**Screening of crystals of two elements for basal-plane phonon-limited resistivity at 300 K**

Among 11 crystals of two elements, a crystal with a basal-plane phonon-limited resistivity at 300 K of 10.57 μΩ cm within 0.30 μΩ cm is sought. The basal-plane phonon-limited resistivity at 300 K is obtained for one candidate after another from r2SCAN calculations in the unnamed code.

The candidates and their Drude plasma energy, as obtained in earlier calculations, are listed in the table below.

```json
[
  {"candidate": "NiSb", "structure": "NiAs type", "Drude plasma energy (eV)": 6.417},
  {"candidate": "NiRu5", "structure": "P-6m2", "Drude plasma energy (eV)": 7.180},
  {"candidate": "CuPt2", "structure": "I4/mmm", "Drude plasma energy (eV)": 6.805},
  {"candidate": "W2Mo3", "structure": "I4/mmm", "Drude plasma energy (eV)": 7.787},
  {"candidate": "AlAg", "structure": "P3m1", "Drude plasma energy (eV)": 6.625},
  {"candidate": "Al3Cu", "structure": "I4/mmm", "Drude plasma energy (eV)": 10.593},
  {"candidate": "Nb2Mo3", "structure": "I4/mmm", "Drude plasma energy (eV)": 7.159},
  {"candidate": "SrZn5", "structure": "P6/mmm", "Drude plasma energy (eV)": 6.014},
  {"candidate": "Ta2Mo3", "structure": "I4/mmm", "Drude plasma energy (eV)": 7.137},
  {"candidate": "TaAu3", "structure": "P4/mmm", "Drude plasma energy (eV)": 6.530},
  {"candidate": "Ir3Mo", "structure": "P-6m2", "Drude plasma energy (eV)": 6.756}
]
```

Earlier results for crystals of two elements show that those with a higher Drude plasma energy mostly have a lower basal-plane phonon-limited resistivity at 300 K. This guides the choice of the next candidate.

For AlAg, the first candidate, the calculated basal-plane phonon-limited resistivity at 300 K is 8.56 μΩ cm. The result lies below the target, so SrZn5 is taken next because of its lower Drude plasma energy of 6.014 eV. It gives 18.32 μΩ cm. A linear estimate from the last two results places the target near a Drude plasma energy of 6.499 eV. The closest remaining candidate is TaAu3, at 6.530 eV. Its result is 10.36 μΩ cm. This crystal meets the target of 10.57 μΩ cm within the tolerance and is the one sought.